**Using the pressure to reach a given density for ZrSnSe4 (P-4m2)**

The task is to find the pressure at which ZrSnSe4 (P-4m2) has a density of 5.740 g/cm³, within 0.020 g/cm³. The calculations are carried out with PBE in VASP. Calculations are possible at 0, 1, 2, 3 and 4 GPa, but not at any setting in between.

We start at 0 GPa, which gives 5.632 g/cm³. Our value is too low. It is known that pressure raises the density, so the search continues with 2 GPa. This gives 5.830 g/cm³.

A linear estimate from the last two runs puts the target at about 1.1 GPa. The nearest setting we can use is 1 GPa, giving 5.735 g/cm³. That is within the tolerance, so the search finishes after three runs.